Target: a volume per atom of 10.374 Å³ for TaMo2N3 (P-3m1), with a tolerance of 0.010 Å³. We vary the pressure and calculate each case with r2SCAN in VASP 6.6.1. The settings we can actually compute are 0, 3, 6 and 9 GPa, and no others.

Starting from 6 GPa, we obtain 10.198 Å³. The value so far is too low. Since pressure lowers the volume per atom, the next setting to try is 3 GPa, and it gives 10.285 Å³. A linear estimate through the last two runs points to about −0.1 GPa. We run the nearest setting, 0 GPa, and obtain 10.374 Å³. That lands within the tolerance around the target 10.374 Å³, and we stop.